**VMnSbAs (P3m1): finding the pressure that gives a chosen mean nearest-neighbour distance**

The question here is at which pressure the mean nearest-neighbour distance of VMnSbAs (P3m1) reaches 2.51 Å, within 0.01 Å. We answer it with PET-OMat-S calculations in UPET 0.3.1. The available settings for this search are 0, 2, 4 and 6 GPa, so the answer has to be taken from these alone.

A first calculation at 4 GPa gives a value of 2.53 Å. With the value too high, the choice of the next setting follows from the fact that pressure usually brings the atoms closer together. Accordingly, 6 GPa is tried next, and it yields 2.51 Å. The search ends here, since 2.51 Å at 6 GPa lies within the tolerance.